At what pressure does the width of the top valence band of NaCl (rock salt) come to 0.78 eV? A result within 0.02 eV is accepted, and each run is made with PBE in the unnamed plane-wave code. It is assumed that runs are possible at -2, -1, 0, 0.3, 0.7, 1.5, 3, 5, 7.5 and 10 GPa and at no other settings.

The search is begun at 0 GPa, where 0.71 eV is found.

This is too low, and from a single run the direction of the next step cannot be known. A second run is therefore made at 5 GPa, giving 0.92 eV.

If the last two points are joined by a straight line, the target is met at roughly 1.67 GPa. At 1.5 GPa, the nearest setting that can be used, the result is 0.79 eV.

The required value, 0.78 eV, is reproduced within the tolerance, and the search is concluded.